At which biaxial strain in the (110) plane does the volume per atom of RbF (rock salt) come to 22.730 Å³? The answer is found by calculations with PBE+D4 in CP2K 2026.2. A deviation of up to 0.050 Å³ is accepted. Only the settings -3, -2, -1 and 0 % are available for runs.

Run one uses 0 %. It yields 23.438 Å³.

The current value is too high. It is known that stretching a crystal usually gives it more volume. The search therefore moves to −1 %, which gives 23.155 Å³.

The last step fell short. The search continues past it, at −3 %. The calculation gives 22.605 Å³.

The target lies between the results at −3 % and −1 %. The next run is at −2 %, between these two settings. It gives 22.877 Å³.

The search ends without a match. The settings −3 % and −2 % are adjacent, and their results bracket the target of 22.730 Å³. Neither is close enough. The nearest result is 22.605 Å³, from −3 %. Interpolating linearly between them gives about −2.5 %.

All runs from this workflow are collected in the following table. They appear in the order of execution.

| strain (%) | volume per atom (Å³) |
|---|---|
| 0 | 23.438 |
| −1 | 23.155 |
| −3 | 22.605 |
| −2 | 22.877 |